At which strain along [001] under uniaxial stress does the volume per atom of ZrTiO4 (Cmmm) reach 11.564 Å³, within 0.006 Å³? Calculations with PET-MAD-S 1.6+D3(BJ) in UPET 0.3.1 answer the question. Calculations are available only at -1.5, -0.75, 0, +0.75 and +1.5 %.

The calculation at 0 %, the first in the series, gives 11.534 Å³.

The value found up to this point is too low. Stretching a crystal usually gives it more volume, so the search moves to +0.75 %, where the result is 11.563 Å³.

Since the value is now within the tolerance, no further runs are needed. The search took two runs in all.